**A target density for Y2GaInSe6 (P-6m2) and the pressure that yields it**

The density of Y2GaInSe6 (P-6m2) depends on the pressure. We look for the pressure that gives 5.312 g/cm³, within 0.020 g/cm³. For this we run PBEsol calculations in GPAW. Settings in between cannot be run. The allowed settings are 0, 2, 4 and 6 GPa.

A first run at 0 GPa gives 5.163 g/cm³. The last result was too low. The next step follows from the fact that pressure raises the density. We therefore try 2 GPa. The run gives 5.320 g/cm³.

The result agrees with 5.312 g/cm³ within the tolerance. The search ends after two runs. An interpolation between the runs puts exactly 5.312 g/cm³ at about 1.90 GPa.